PBE calculations in VASP are used to find the biaxial strain in the (0001) plane at which the mean nearest-neighbour distance of InHg (R-3m) equals 3.1705 Å to within 0.0030 Å. Runs are available at -2.25, -1.5, -0.75 and 0 % and at no other settings.

A first calculation at 0 % returns 3.1525 Å. With the starting setting at the edge of what is available and its result below the target, the search can only proceed in one direction. It moves to -1.5 %, where the calculation returns 3.1609 Å. Since the last step helped but did not go far enough, we move on in the same direction to -2.25 %. The result is 3.1765 Å. The target of 3.1705 Å is bracketed by the results of the adjacent settings -2.25 % and -1.5 %, and neither result lies within the tolerance. This ends the search without a match. The best available is -2.25 %, with 3.1765 Å, while a straight line between the two results gives about -1.96 % as the setting that would reach the target.